We look for the biaxial strain in the (001) plane at which YNi2B2C (I4/mmm) has a volume per atom of 10.372 Å³, within 0.020 Å³, and run r2SCAN calculations in the unnamed plane-wave code to find it. Runs exist only at the following settings: -3, -2, -1 and 0 %.

The search begins at 0 %, which gives 10.739 Å³. Because the value is too high and stretching a crystal usually gives it more volume, the search chooses −2 % next. That run returns 10.502 Å³. A straight line through the last two runs reaches the target at about −3.1 %. The nearest available setting is −3 %, which gives 10.361 Å³. This lies within the tolerance, so the search stops.